This entry seeks the biaxial strain in the (010) plane at which GeSnO4 (Pmn2_1) has a minimum direct gap of 2.009 eV. A deviation of 0.020 eV is accepted. The runs use HSE06@PBE in GPAW 26.7.0. Relaxation of the structures was done separately, with PBE. Runs are available only at the following settings: -1, 0, +1 and +2 %.

A first calculation at 0 % yields 2.366 eV. The value is too high. One run gives no direction. The second run, at +2 %, yields 2.006 eV. The tolerance is met. The search is complete after two runs.